Screening crystals that contain aluminium for a given volume per atom

We search 11 crystals that contain aluminium for a volume per atom of 22.6 Å³, within 0.4 Å³, calculating one candidate at a time with PBE+U in VASP 6.6.1.

The table below gives the known mean atomic mass of every candidate.

```
candidate,structure,mean atomic mass (u)
GdAlAu,Pnma,127.07
CdAl2O4,spinel,32.91
Gd4ZrAl9In6,R-3m,82.60
CaMn2Al2O7,C2/c,26.33
EuAl7Au3,R-3c,84.70
RbAlNiF6,Imma,31.68
Sr2Al3FeO8,P2_1,31.43
Gd2AlRu,P6_3cm,110.64
Sr2CrAl3O8,P2_1,31.16
Sr2AlNiO5,Ima2,37.88
Al3FeB6O15,R3,17.67
```

Earlier results for crystals that contain aluminium show that those with a higher mean atomic mass mostly have a larger volume per atom. This guides the choice among the candidates. For Gd4ZrAl9In6, calculated first, the result is 21.6 Å³. The last value is too low. A higher mean atomic mass points to EuAl7Au3, at 84.70 u, which gives 18.7 Å³. For EuAl7Au3 the value went the wrong way, although the rule of thumb suggested otherwise. The mean atomic mass alone does not decide the outcome. To raise the result, we choose Gd2AlRu, whose mean atomic mass of 110.64 u is higher. The calculation gives 22.8 Å³. This crystal is therefore the one sought, and the search ends after three runs.